The task was to find which of 15 elemental crystals has an elastic constant C12 of 158 GPa, within 10 GPa. The elastic constant C12 was calculated for one candidate at a time with MEAM in LAMMPS.

The table below records the mean nearest-neighbour distance of each candidate, as obtained in earlier calculations.

```
candidate  structure  mean nearest-neighbour distance (Å)
V                bcc                                2.598
Al               hcp                                2.832
Y                hcp                                3.568
Co             Fd-3m                                2.434
Ni               hcp                                2.484
C           P6_3/mmc                                1.520
Mg              R-3m                                3.193
Pt               hcp                                2.760
Ti               hcp                                2.896
Al               fcc                                2.860
Li              R-3m                                3.108
Co               fcc                                2.501
Li               fcc                                3.109
Mg               bcc                                3.095
Pt               fcc                                2.770
```

Among elemental crystals, earlier data showed mean nearest-neighbour distance and elastic constant C12 mostly moving in opposite directions: a larger mean nearest-neighbour distance usually meant a lower elastic constant C12. Candidates were picked accordingly.

1. The search started with Ti, which gave 81 GPa.
2. The value was below the target. Co (fcc) followed, with a smaller mean nearest-neighbour distance of 2.501 Å, and yielded 152 GPa.

This crystal satisfied the criterion, and the search was closed.